Dependence of the volume per atom of Se (P3_221) on biaxial strain in the (0001) plane, with a search for a set value

For Se (P3_221), the biaxial strain in the (0001) plane is sought at which the volume per atom comes to 23.6 Å³, with a tolerance of 0.1 Å³. Each run uses PBEsol+D3 as implemented in SIESTA. The available runs are restricted to the settings -1.6, -0.8, 0, +0.8 and +1.6 %.

The search starts at +1.6 %, where the result is 24.1 Å³. The last value was too high. Because stretching a crystal usually gives it more volume, the search continued at 0 %, where the value is 23.6 Å³. With this result the target of 23.6 Å³ is met within the tolerance, and the search ends.